# Finding the biaxial strain in the (001) plane for a set mean nearest-neighbour distance in BaPtSi3 (I4mm)

The search varies the biaxial strain in the (001) plane until the mean nearest-neighbour distance of BaPtSi3 (I4mm) matches 2.623 Å within 0.002 Å, using PBEsol in the unnamed code. Runs are possible at -4.5, -3, -1.5 and 0 % only.

The search begins at -1.5 %, which yields 2.607 Å. The current value is too low. It is known that stretching a crystal usually moves its atoms apart. This points the search to 0 %, and the run there gives 2.623 Å. This meets the target of 2.623 Å within the tolerance, so no further run follows.